This section describes a search for the pressure that brings the lattice parameter c of TaVCrC (P-3m1) to 12.43 Å, with a tolerance of 0.02 Å. All runs use LDA in VASP 6.6.1. Only the settings 0, 3, 6 and 12 GPa are available for runs.

The initial setting is 6 GPa, for which the calculation gives 12.46 Å. The next setting is 12 GPa, since the value so far is too high and pressure usually shortens the lattice parameters. The run with 12 GPa returns 12.37 Å. A setting within the tolerance is not found. The results for the adjacent settings 6 GPa and 12 GPa lie on either side of the target of 12.43 Å, each outside the tolerance. Of the two, 6 GPa is closer, at 12.46 Å. The target is estimated to be reached at about 8.0 GPa by a straight line between them.